We want to find which of 11 crystals that contain silicon has a formation energy of −0.52 eV/atom, within 0.03 eV/atom. We calculate the formation energy for one candidate at a time with PBEsol in Quantum ESPRESSO.

The table below lists the volume per atom for each candidate, taken from earlier calculations.

| candidate | volume per atom (Å³) |
|---|---|
| VCoSi2 (P2_1) | 11.8 |
| Si3Sn3N8 (R3) | 12.2 |
| CoNi3Si2Ge2 (Pm) | 12.3 |
| Co2NiPtSi2Ge2 (Pmm2) | 12.6 |
| Si5Ge (P3m1) | 20.4 |
| SiPbB2O6 (R-3) | 10.4 |
| TaWSi4 (Cmmm) | 13.8 |
| SrSi2Sn2 (P-3m1) | 25.9 |
| HfSi4GeN8 (P1) | 10.6 |
| NiSi (NiAs type) | 12.5 |
| CoNi4Si10 (Immm) | 12.8 |

The choice follows a trend from earlier results. In crystals that contain silicon, the formation energy is mostly higher when the volume per atom is larger. For the first candidate, CoNi3Si2Ge2, we obtain −0.47 eV/atom. With the result above the target, we turn to a smaller volume per atom. The candidate VCoSi2 has a volume per atom of 11.8 Å³ and gives −0.53 eV/atom. The result falls within the tolerance, so this is the crystal the search is after.